At which strain along [110] under uniaxial stress would the volume per atom of AlInP2 (P-4m2) come to 23.82 Å³, within 0.01 Å³? This was determined by GFN1-xTB calculations in tblite. Only the settings -1, -0.5, 0, +0.5 and +1 % were available for the runs.

A first calculation was made at 0 %. The result was 23.75 Å³. At this point the result was too low. It is known that stretching a crystal usually gives it more volume. The search therefore moved to +1 %, which gave 23.81 Å³. This value was accepted as within the tolerance, which ended the search.